The mean nearest-neighbour distance of SiS2 (I-42d) is to be brought to 2.29 Å, within 0.01 Å. The required share of S replaced by Se is found by runs with PBEsol, done in GPAW 26.7.0. No settings other than 0, 25, 50, 75 and 100 % can be used for the runs.

The starting point is 75 %. There, 2.22 Å is found. This result is too low. To find the direction, a second run is needed. At 50 %, it gives 2.20 Å. The last step went the wrong way. So the next run is made on the other side, at 100 %. It gives 2.29 Å. The result is close enough to 2.29 Å, and the search is complete.